Solving for the biaxial strain in the (0001) plane at which Al2O3 (R3m) reaches a target band gap

Task: find the biaxial strain in the (0001) plane that brings the band gap of Al2O3 (R3m) to 4.11 eV. The result may deviate by 0.02 eV. We compute with LDA in GPAW 26.7.0. We can run the calculation at -0.75, 0, +0.75 and +1.5 %, and at no other setting.

The search begins at 0 %. This gives 4.26 eV.

The result exceeds the target. We need a second point to see the trend. At +0.75 %, the value is 4.12 eV.

The target of 4.11 eV is met within the tolerance. The search stops here.